In2Au (antifluorite): strain along [110] under uniaxial stress required for a target volume per atom

Question: at which strain along [110] under uniaxial stress does the volume per atom of In2Au (antifluorite) reach 23.578 Å³, within 0.010 Å³? Answered by calculations with PET-MAD-S 1.6 in UPET. The calculations can be done at -2, -1, 0, +1 and +2 % and at no other settings.

Run 1, at 0 %, gives 23.678 Å³. Current value: too high. Since stretching a crystal usually gives it more volume, the next setting is −1 %. Result: 23.622 Å³. From a linear estimate through the last two points, the target lies at about −1.8 %. The nearest setting available is −2 %, which gives 23.576 Å³. The target was 23.578 Å³, and this result is within tolerance. Done.